Locating a required ionisation energy among films with (100) faces

Which of these 12 films with (100) faces reaches an ionisation energy of 5.98 eV, within 0.10 eV? Candidates are calculated singly with RPBE in VASP. A separate method, PBEsol, was used to relax the structures first. From earlier calculations, the candidates have the following values of band gap.

| candidate | crystal structure | film | band gap (eV) |
|---|---|---|---|
| BaCa2As2(100) | Cmc2_1 | 9.3 Å | 0.550 |
| ZrSiO4(100) | I-4m2 | 9.3 Å | 2.708 |
| Si5Ge(100) | I-4m2 | 7.8 Å, H-capped | 1.243 |
| Al5As2P3(100) | Imm2 | 7.9 Å | 1.349 |
| GaInO3(100) | C2/m | 12.7 Å | 1.973 |
| Zn2HgSe3(100) | Imm2 | 8.2 Å | 1.421 |
| SiGeSn(100) | Ima2 | 8.2 Å, H-capped | 1.002 |
| Sr2HfTiO6(100) | I4/m | 11.2 Å | 3.083 |
| GeO2(100) | P4_2/mnm | 11.1 Å | 2.114 |
| Nb2O5(100) | Pmmn | 9.5 Å | 2.065 |
| NbGaO4(100) | C2/m | 17.9 Å | 3.352 |
| YScO3(100) | C2/m | 11.6 Å | 3.812 |

For films with (100) faces, earlier results show that those with a larger band gap mostly have a higher ionisation energy, so the choice follows band gap.

We start with ZrSiO4(100): 5.21 eV. Since the value is too low, NbGaO4(100) follows, its band gap being larger at 3.352 eV. It yields 7.54 eV. The last two results, on a straight line, meet the target at a band gap of about 2.921 eV. Nearest among those left: Sr2HfTiO6(100), 3.083 eV, giving 6.03 eV. The search ends here: this crystal is the one sought, after three runs.